The search covers 10 crystals that contain cobalt, with the aim of finding a density of states near the Fermi level of 0.7 states/eV per atom (tolerance 0.1 states/eV per atom). Candidates were calculated one after another with PBEsol in FLEUR. Structural relaxation was carried out beforehand with PBE. The candidates and their known values of mean atomic mass are given in the table below.

| candidate | structure | mean atomic mass (u) |
|---|---|---|
| TiTaCo2 | Pmm2 | 86.7 |
| CoNiAs2 | P-3m1 | 66.9 |
| CoNiRuSi6 | Imm2 | 43.0 |
| Co3RuSi4 | R3 | 48.8 |
| Mn3CoNiPd | P4mm | 64.8 |
| Co2CuRu | P-6m2 | 70.6 |
| MnCoRh6 | P-6m2 | 91.4 |
| FeCo2Pd2 | I4/mmm | 77.3 |
| Co3Ir | Pmm2 | 92.3 |
| Mn5Co3Pt2 | P4/mmm | 84.2 |

Within crystals that contain cobalt, earlier results link a higher mean atomic mass to a higher density of states near the Fermi level in most cases. The candidates were chosen on this basis.

The calculation for Mn3CoNiPd, taken first, yields 0.5 states/eV per atom. This is below the target, so a crystal with a higher mean atomic mass was chosen next: FeCo2Pd2, whose mean atomic mass is 77.3 u. It gives 0.9 states/eV per atom. The linear estimate from the last two results is a mean atomic mass of about 71.0 u. The closest remaining candidate is Co2CuRu, with 70.6 u, and it yields 1.0 states/eV per atom. Co2CuRu moved the result away from the target. The mean atomic mass thus does not fully govern the outcome, and the search was continued. To lower the result, a candidate with a lower mean atomic mass was selected: CoNiAs2, with 66.9 u. It gives 0.7 states/eV per atom. The result matches the target of 0.7 states/eV per atom within the tolerance, so this is the crystal sought.